### Screening sheets that contain indium by effective hole mass

Among 8 sheets that contain indium, which one reaches an effective hole mass of 0.56 mₑ, within 0.10 mₑ? Calculations with rVV10 in the unnamed code go through them one at a time. The table below shows each candidate's band gap, as found in earlier calculations.

| candidate | form | band gap (eV) |
|---|---|---|
| ScInTe3 | 2 layers | 0.40 |
| GaInS2 | single layer | 1.62 |
| HfIn2Se3 | 2 layers | 0.30 |
| In2SiS3 | 2 layers | 1.87 |
| InGeTe3 | single layer | 0.71 |
| In2SeS | 4 layers | 0.50 |
| InSbS | 2 layers | 1.28 |
| InS | 3 layers | 0.78 |

Previous results for sheets that contain indium point to a simple pattern. Where the band gap is larger, the effective hole mass is mostly larger as well, and the search follows that.

1. For the first candidate, GaInS2, the calculated effective hole mass is 3.27 mₑ.
2. The result is above the target. Moving to a smaller band gap, we try HfIn2Se3 (0.30 eV), which gives 0.50 mₑ.

That is a match, which ends the search after two runs.